## Finding the biaxial strain in the (001) plane that gives Si3Ge3Sn4 (Imm2) a target density

I wanted to find the biaxial strain in the (001) plane at which the density of Si3Ge3Sn4 (Imm2) reaches 4.859 g/cm³, within 0.010 g/cm³, using PET-OMat-S calculations in UPET. Only the settings -4.5, -3, -1.5 and 0 % are open to me for calculations.

I started at 0 % and obtained 4.707 g/cm³. The last value was too low. Because stretching a crystal usually lowers its density, I chose -1.5 % for the next run, and it gave 4.784 g/cm³. From a straight line through the last two runs I expected the target near -3.0 %. The run at -3 %, the nearest setting, gave 4.865 g/cm³. The result lies within the tolerance of the target, so no further runs are needed.

The following table gives each run I performed, in the order in which it was done.

```
strain (%)  density (g/cm³)
0                     4.707
-1.5                  4.784
-3                    4.865
```